The question is at which strain along [110] under uniaxial stress the mean nearest-neighbour distance of MoSiGe (I4mm) comes to 2.633 Å, within 0.001 Å. It was answered by calculations with PBE using Quantum ESPRESSO. Calculations can be performed only at the following settings: 0, +1.5, +3 and +4.5 %.

Initially, a value of 2.637 Å was obtained at 0 %.

With the first run placed at the end of the range and its value found to be too high, the settings on one side were excluded. The calculation at +1.5 % followed and gave 2.631 Å. Between 0 % and +1.5 %, two neighbouring settings, the target of 2.633 Å is passed, but neither result lies within the tolerance. The nearer one belongs to +1.5 % and amounts to 2.631 Å. On a straight line between the two, the target would be reached at about +1.0 %.